**Matching a formation energy within crystals that contain indium**

This search goes through 9 crystals that contain indium until one reaches a formation energy of -0.82 eV/atom within 0.07 eV/atom. Calculations use MACE-MPA-0+D3(BJ) in MACE 0.3.16, one candidate at a time. For each candidate, the mean nearest-neighbour distance is already known from previous calculations:

| candidate | mean nearest-neighbour distance (Å) |
|---|---|
| Al3GaIn2N6 (P31m) | 1.94 |
| AlIn3Bi4 (P3m1) | 2.85 |
| Y2InN3 (C2/c) | 2.38 |
| NaLiIn2Se4 (I-4) | 2.59 |
| Al2GaInO6 (R3) | 1.91 |
| Zn2AlGa2InO8 (C2/m) | 1.98 |
| Sc4AlInN6 (C2/m) | 2.18 |
| In8Te3Se3S2 (P3m1) | 2.70 |
| Y2AlGaIn2N6 (Pm) | 2.20 |

Earlier results for crystals that contain indium show that those with a larger mean nearest-neighbour distance mostly have a higher formation energy. This guides the choice of the next candidate.

We start with Y2InN3. Its formation energy comes out as -1.21 eV/atom.

Since the value is too low, we choose In8Te3Se3S2, whose mean nearest-neighbour distance is larger at 2.70 Å. The result is -0.42 eV/atom.

From a linear estimate, the target lies at a mean nearest-neighbour distance of about 2.54 Å. Among the candidates left, NaLiIn2Se4 is closest with 2.59 Å, giving -0.84 eV/atom.

With this result, the sought crystal is found and the search is complete.